# Setting the maximum zone-centre phonon frequency without LO shift of Hg2SeS (P3m1) by adjustment of the biaxial strain in the (0001) plane

At what biaxial strain in the (0001) plane does the maximum zone-centre phonon frequency without LO shift of Hg2SeS (P3m1) come to 227.95 cm⁻¹, within a tolerance of 0.70 cm⁻¹? This is settled by calculations at the PBE level in Quantum ESPRESSO 7.5. Calculations are, however, available only at -3, -2, -1 and 0 %, so the answer must be drawn from these settings alone.

The first run, at 0 %, gives 223.87 cm⁻¹. -2 % is taken next, because the first run, made at the outermost setting, returned a value that was too low and so left only one direction open. The value at -2 % is 232.87 cm⁻¹. Drawing a straight line through the two most recent results, one expects the target at roughly -0.9 %. At -1 %, the nearest available setting, the value is 228.15 cm⁻¹. This falls within the tolerance, and the search concludes after three runs.